Runs with r2SCAN in VASP 6.6.1 are used to pin down the share of Pd replaced by Au at which the volume per atom of Pd (fcc) equals 14.92 Å³, to within 0.10 Å³. Runs can only be done at 0, 25, 50, 75 and 100 %. Nothing in between is available.

First run at 75 %: 16.88 Å³. The value is above the target. With only one point the direction is unknown, so we try 100 %, which gives 17.59 Å³. By a linear estimate the target sits at about 6 %, so the next run is at the nearest available setting, 0 %. Result: 14.97 Å³. That is near enough to 14.92 Å³. Search finished after three runs.